We determine the share of Ga replaced by In for which the lattice parameter b of AlGa4AsP4 (Cm) comes to 3.95 Å, within 0.01 Å, by a sequence of calculations with PET-OMat-S+D3(BJ) in UPET 0.3.1. At settings other than 0, 25, 50, 75 and 100 %, no runs could be done.

At 100 %, the first calculation yields 4.13 Å. Since the search began at an end of the range and the result there is too high, only one side of the range is left to examine. The calculation at 50 % gives 3.99 Å. Drawing a straight line through the two most recent results gives an estimate of about 36 %. At the nearest available setting, 25 %, the value is 3.94 Å. The deviation from the target is now within the tolerance, and the search is concluded.